At what share of Cd replaced by Zn does the transverse speed of sound of CdSe (wurtzite) come to 1.98 km/s, within 0.03 km/s? I answered this with PET-OMAD-S calculations in UPET. In practice, runs were possible at the following settings and no others: 0, 25, 50, 75 and 100 %.

The first run, at 0 %, gives 1.59 km/s. The first run used the setting at one end of the available range, and the value it gave was too low. This meant that only the settings on one side of it were left to try, so the next run used 25 %, which gave 1.72 km/s. A straight line through the last two runs reaches the target at about 75 %. The nearest available setting is 75 %, which gives 2.05 km/s. Since the target falls between the values at 25 % and 75 %, I tried 50 %, which lies between them, and it gives 1.89 km/s. The search found no setting within the tolerance. The results for 50 % and 75 %, which are neighbours, lie on either side of the target of 1.98 km/s. Of these, 75 % is closer, with 2.05 km/s. By linear interpolation, the target would be reached at about 64 %.